Finding the biaxial strain in the (0001) plane at which AlN (wurtzite) has the desired band gap

At what biaxial strain in the (0001) plane does the band gap of AlN (wurtzite) reach 4.11 eV, within 0.01 eV? This is determined by calculations with PBE in Quantum ESPRESSO 7.5. Runs can be carried out at the following settings only: -1.5, -1, -0.5 and 0 %.

The initial run at 0 % gives a value of 4.01 eV. The first value, obtained at the extreme setting, falls short of the target. Only one side is left open, and the next run, with −0.5 %, gives 4.11 eV. This is within the tolerance, and the search ends here.